I need the share of Cl replaced by F at which Cs2CdCl4 (I4/mmm) has a mean nearest-neighbour distance of 2.45 Å, with a tolerance of 0.01 Å. To find it I ran PBE+D3(BJ) calculations in SIESTA 5.4.2 at several settings. For this check, calculations are possible at 0, 25, 50, 75 and 100 % only, and I cannot add intermediate settings.

A first calculation at 25 % yields 2.65 Å.
This is above the target, but one run alone does not show the trend. The second run, at 75 %, gives 2.48 Å.
Since the change went the right way but fell short, the next setting is 100 %, further along. Result: 2.45 Å.
The result is within tolerance of the target, so no further runs are needed. Total: three runs.